**Selecting crystals that contain chromium by maximum zone-centre phonon frequency without LO shift**

Which of 11 crystals that contain chromium has a maximum zone-centre phonon frequency without LO shift of 672 cm⁻¹, within 20 cm⁻¹? The maximum zone-centre phonon frequency without LO shift is calculated with PET-OMat-S in UPET 0.3.1, one candidate at a time. The table below lists the bulk modulus of every candidate, taken from earlier calculations.

| candidate | structure | bulk modulus (GPa) |
|---|---|---|
| CrW2MoN4 | P3m1 | 304.74 |
| TaNbCrN3 | P3m1 | 266.76 |
| Ti4CrFe2Ni | R3m | 167.57 |
| CrNiP2 | P-3m1 | 159.54 |
| Ta5CrC3N3 | Imm2 | 289.20 |
| ZrHf2Cr3N6 | Amm2 | 216.65 |
| Li2CrF6 | P4_2/mnm | 50.06 |
| TiCrSb2 | P-3m1 | 77.14 |
| HfCrAs4 | Cm | 121.43 |
| CrFeB8 | C2/m | 267.73 |
| ScCrInC | P-6m2 | 94.24 |

The search draws on a trend seen earlier for crystals that contain chromium: a higher bulk modulus mostly comes with a higher maximum zone-centre phonon frequency without LO shift.

1. The search begins with ScCrInC, which gives 588 cm⁻¹.
2. Since the value is below the target, the next candidate has a higher bulk modulus: HfCrAs4 at 121.43 GPa, giving 284 cm⁻¹.
3. Against expectation, HfCrAs4 moves the result away from the target. The bulk modulus is therefore not the only factor, and further candidates follow. To bring the value up, CrFeB8 is chosen for its higher bulk modulus of 267.73 GPa. It yields 935 cm⁻¹.
4. The last two results, on a straight line, place the target near a bulk modulus of 208.63 GPa. We take ZrHf2Cr3N6, the closest of the rest at 216.65 GPa, and obtain 691 cm⁻¹.

This crystal meets the target of 672 cm⁻¹, and the search stops here.